For 14 crystals that contain boron, the minimum direct gap is calculated successively with r2SCAN+rVV10 in the unnamed code until one is found with a value of 1.4 eV, within 0.2 eV.

The table below lists the mean nearest-neighbour distance of every candidate, taken from earlier calculations.

| candidate | structure | mean nearest-neighbour distance (Å) |
|---|---|---|
| AlB3N4 | C2/m | 1.50 |
| BAs | Fmm2 | 1.94 |
| GaBAs2 | P-6m2 | 2.17 |
| ScAlBN3 | P3m1 | 1.76 |
| InB2N3 | Fmm2 | 1.56 |
| GaB2SbAs2 | P3m1 | 2.14 |
| AlBN2 | Pmm2 | 1.53 |
| AlB5P2N4 | P3m1 | 1.67 |
| AgBP2S6 | C2 | 2.04 |
| Al2B2AsN3 | Pmm2 | 1.68 |
| InBO3 | R-3c | 1.53 |
| Ga3B5P2N6 | P3m1 | 1.73 |
| BN | P-6m2 | 1.44 |
| BN | Fmm2 | 1.44 |

The choice of candidates rests on earlier findings for crystals that contain boron, according to which their mean nearest-neighbour distances and minimum direct gaps mostly vary in opposite directions.

For GaB2SbAs2, the first candidate, the minimum direct gap is found to be 0.5 eV.

This result is too low, so a crystal with a smaller mean nearest-neighbour distance is taken next: AgBP2S6, whose mean nearest-neighbour distance is 2.04 Å. It gives 1.3 eV.

The result matches the target of 1.4 eV, so this crystal is the one sought, found after two runs.